The question was at which biaxial strain in the (0001) plane the density of GaN (wurtzite) would reach 6.11 g/cm³, within 0.01 g/cm³, and we answered it with PBEsol calculations in Quantum ESPRESSO. Only the settings -3, -2, -1 and 0 % are admissible for the calculations.

The first run, at -1 %, gave 6.20 g/cm³. Since stretching a crystal usually lowers its density, and our value was too high, we went to 0 % next. It came out at 6.11 g/cm³. That landed within the tolerance, which ended the search.